## Search among crystals that contain cobalt for a given Debye temperature

Using PET-OMat-S in UPET 0.3.1, the Debye temperature is calculated for candidates from 15 crystals that contain cobalt in turn until one lies within 8.00 K of 375.74 K. The table lists the volume per atom of each candidate, taken from earlier calculations.

| candidate | volume per atom (Å³) |
|---|---|
| Al2CoIr (Heusler) | 12.77 |
| Mn2CoCuGeSn (P-6m2) | 14.16 |
| Nb2Co9W (R3m) | 11.89 |
| CoNiRu (I4mm) | 11.78 |
| Co2WMoO8 (P2) | 11.30 |
| Mg2CoAg (P4/mmm) | 16.09 |
| Al3CoNiIr (P4mm) | 12.50 |
| TiMnCo4Sn2 (P4/nmm) | 13.79 |
| ScMnCoMo (P4mm) | 14.37 |
| HfInFeCo (F-43m) | 15.11 |
| CoNi2Cu (P3m1) | 11.05 |
| Co2NiCu4Pt (P4mm) | 12.03 |
| Co3CuAg2Sn2 (Pmm2) | 15.26 |
| Co3Ni3W2 (Amm2) | 11.69 |
| Nb2CrCo3 (P6_3/mmc) | 12.95 |

The candidates are crystals that contain cobalt. For such crystals that contain cobalt, earlier results link a larger volume per atom with a lower Debye temperature in most cases. The choice relies on this link.

The search starts with Nb2CrCo3, which gives 467.52 K. The result is too high, so the next candidate has a larger volume per atom: HfInFeCo, at 15.11 Å³. It gives 378.04 K. This is within the tolerance. The search ends after two runs with this crystal.